# Ag5PS4Cl2 (Amm2): share of Cl replaced by I required for a given mean nearest-neighbour distance

Task: find the share of Cl replaced by I at which the mean nearest-neighbour distance of Ag5PS4Cl2 (Amm2) reaches 2.364 Å, within 0.002 Å. Calculations use MACE-MPA-0 in MACE. Runs can only be made at the following settings: 0, 25, 50, 75 and 100 %.

At 100 %, the first calculation yields 2.406 Å. Setting 50 % was chosen next. The first run, at the end of the available range, had given a value above the target, which leaves only settings on one side. The run with 50 % gives 2.382 Å. The change was in the right direction but too small, so 25 % is run next and gives 2.379 Å. The value moved toward the target without reaching it. A run further on, at 0 %, yields 2.363 Å. 0 % gives 2.363 Å, which is within tolerance. The search is complete after four runs.

For reference, the following table gives every run made so far, in chronological order.

```
share replaced (%)  mean nearest-neighbour distance (Å)
100                                               2.406
50                                                2.382
25                                                2.379
0                                                 2.363
```